Here's the question: at which biaxial strain in the (100) plane does the volume per atom of EuPd2Sn2 (P4/nmm) reach 22.21 Å³, to within 0.03 Å³? We answer it with PBEsol calculations in VASP. Before guessing, remember that the setting can only be -1.5, -0.75, 0, +0.75 and +1.5 %, because those are the runs we are able to do.

Our first run is at 0 %, and it returns 22.00 Å³. So far the result is too low. We know that stretching a crystal usually gives it more volume. That points us to +0.75 %, which comes out at 22.12 Å³. Drawing a straight line through these two points, the target falls at roughly +1.31 %. We go to +1.5 %, the closest setting we can use, and get 22.22 Å³. That is within the tolerance, so we stop.

Below is every run from the steps above, kept in the order they happened.

| strain (%) | volume per atom (Å³) |
|---|---|
| 0 | 22.00 |
| 0.75 | 22.12 |
| 1.5 | 22.22 |